This entry searches for the biaxial strain in the (001) plane at which the mean nearest-neighbour distance of Mn6In2CN (P4/mmm) is 2.069 Å, allowing 0.001 Å. PBEsol calculations in Quantum ESPRESSO 7.5 supply the values. The setup allows runs at -1.5, -1, -0.5 and 0 %, with no settings in between or beyond these.

The run at -1 % comes out at 2.059 Å.

The value so far is too low. Since stretching a crystal usually moves its atoms apart, the next run moves to -0.5 %, which gives 2.066 Å.

Closer, but not there yet. I continue to 0 % and get 2.069 Å.

That is close enough to the target of 2.069 Å, and the search stops after three runs.

Below is the full list of these runs, in the order in which they were run.

```
strain (%)  mean nearest-neighbour distance (Å)
-1                                        2.059
-0.5                                      2.066
0                                         2.069
```